At what biaxial strain in the (0001) plane would the strain normal to the plane of MoS2 (R3m) reach 0.296 %, within 0.050 %? Calculations with PBE+D3(BJ) in GPAW were used to find out. Only a fixed set of settings was available for the simulations: -1, -0.5, +0.5 and +1 %.

Starting at +0.5 %, the calculation returned -0.270 %.

With the current value too low, the search drew on a basic fact: a crystal that is stretched in a plane usually gets thinner across it. Following it, the next run was made at -0.5 % and gave 0.274 %.

That was close enough to 0.296 %, and the search ended after two runs.